The share of Y replaced by La at which the lattice parameter c of YAl2 (cubic Laves) reaches 8.132 Å, within 0.010 Å, is determined from PBE calculations performed with VASP. Runs could be performed at 0, 25, 50, 75 and 100 % only.

At 0 %, a value of 7.871 Å is obtained. The value from the first run at an extreme setting was found to be too low, which left settings on one side only. 25 % was taken next and gave 7.954 Å. A linear estimate from the last two runs places the target near 79 %, so the closest available setting, 75 %, is used next and yields 8.075 Å. A straight line through the last two runs reaches the target at about 99 %. The nearest available setting, 100 %, gives 8.134 Å. The result falls within the tolerance, and the search was terminated at this point.